This entry looks for a minimum direct gap of 2.472 eV, to within 0.100 eV, among 13 crystals that contain selenium, calculating one candidate at a time with PBE in GPAW 26.7.0. Relaxation of the structures was done separately, with PBEsol, ahead of these runs.

For guidance, the table gives the known mean atomic mass of every candidate.

\begin{tabular}{lr}
\hline
candidate & mean atomic mass (u) \\
\hline
NaBiSeS (R3m) & 86 \\
Rb4ZrSe4 (P-43m) & 83 \\
Sc2AlInSe6 (R3) & 71 \\
Mg3Se2S (I-4m2) & 44 \\
MgZnHg2Se4 (Pmm2) & 101 \\
MgZn2Se3 (Imm2) & 65 \\
Zn4Te3Se (P-43m) & 90 \\
In2Se3 (Imm2) & 93 \\
Zr3HfSe8 (P1) & 90 \\
Cd6TeSe2S3 (Cm) & 88 \\
Li3AuSe2 (Cmme) & 63 \\
Na5AlSe2S2 (P2\_1) & 36 \\
LiSbSeO (R3m) & 56 \\
\hline
\end{tabular}

For crystals that contain selenium, past results show a higher mean atomic mass usually together with a smaller minimum direct gap. Candidates are picked accordingly.

1. For Li3AuSe2, the first candidate, the calculated minimum direct gap is 1.419 eV.
2. Since this falls short, a candidate with a lower mean atomic mass is chosen: Na5AlSe2S2 (36 u), which returns 2.506 eV.

This is the crystal we were looking for, so the search stops here.